**Which of the crystals of space group I4/mmm that contain oxygen has the wanted mean nearest-neighbour distance?**

The search covers 10 crystals of space group I4/mmm that contain oxygen, looking for a mean nearest-neighbour distance of 2.097 Å within 0.008 Å. I calculated the mean nearest-neighbour distance for one candidate at a time, with PET-OMAD-S in UPET. Before starting, we already had the mean atomic mass for all candidates, given in the following table.

| candidate | mean atomic mass (u) |
|---|---|
| KAgO | 54 |
| NaAgO | 49 |
| RbAgO | 70 |
| Na2La2Si3O10 | 33 |
| Sr2TiO4 | 41 |
| Ba3In2O6 | 67 |
| Ba3Zr2O7 | 59 |
| CsAgO | 86 |
| SrTa2Bi2O9 | 72 |
| W2S5O | 68 |

For crystals of space group I4/mmm that contain oxygen, earlier results suggest a trend: the mean atomic mass and the mean nearest-neighbour distance tend to rise together, so those with a higher mean atomic mass mostly have a larger mean nearest-neighbour distance. This guides which one to pick.

I started with CsAgO, which gives 2.335 Å. The result is above the target. I therefore moved to a crystal with a lower mean atomic mass, namely KAgO (54 u), which gives 2.245 Å. Too high, so the next choice is a crystal whose mean atomic mass is lower. That is Na2La2Si3O10, at 33 u, and it comes out at 1.899 Å. The result is below the target. I therefore moved to a crystal with a higher mean atomic mass, namely NaAgO (49 u), which gives 2.144 Å. From a linear estimate based on the last two results, a mean atomic mass of about 46 u is needed. Among the remaining crystals Sr2TiO4, at 41 u, is nearest to that. It gives 2.096 Å. This is close enough to the target of 2.097 Å, so the search ends here, after five runs.